### Locating a prescribed volume per atom among crystals of three elements

Question: which of the 11 crystals of three elements has a volume per atom of 33.957 Å³, within 0.900 Å³? The volume per atom is calculated with PET-MAD-S 1.6+D3(BJ) in UPET, one candidate at a time. The table gives the known mean atomic mass of each candidate.

| candidate | structure | mean atomic mass (u) |
|---|---|---|
| Zn3SeS2 | Imm2 | 57 |
| Mg2AgSb | Heusler | 70 |
| Cs2HgTe2 | Pbam | 144 |
| AlB7P8 | P-6m2 | 22 |
| AuPF4 | Cmmm | 51 |
| Zr2TiO6 | P-3m1 | 36 |
| SrIn2P2 | P6_3/mmc | 76 |
| BiSb3Te6 | R3m | 134 |
| AlIn2As3 | Imm2 | 80 |
| Ga7InN8 | P3m1 | 45 |
| Al7GaP8 | R3m | 32 |

For crystals of three elements, earlier results indicate that mean atomic mass and volume per atom mostly rise together: a higher mean atomic mass usually means a larger volume per atom. The next candidate is picked on this basis.

Starting with Zn3SeS2, the volume per atom comes out as 20.251 Å³. Too low, so a crystal with a higher mean atomic mass is next: BiSb3Te6, with mean atomic mass 134 u. It gives 33.382 Å³. This crystal is the one sought, and the search ends.